Determination of the share of Na replaced by K required for a target longitudinal speed of sound in NaI (rock salt)

The longitudinal speed of sound of NaI (rock salt) was calculated with UPET 0.3.1 at the PET-OMAD-S level for several values of the share of Na replaced by K, until a value of 2.672 km/s was reached within 0.010 km/s. The available settings are restricted to 0, 25, 75 and 100 %.

A value of 2.542 km/s resulted from the initial run at 75 %.

The first result is below the target, so a second point at 0 % was calculated to find the direction of change. A value of 2.672 km/s was obtained. The target of 2.672 km/s is thus met within the tolerance, and the search was concluded after two runs.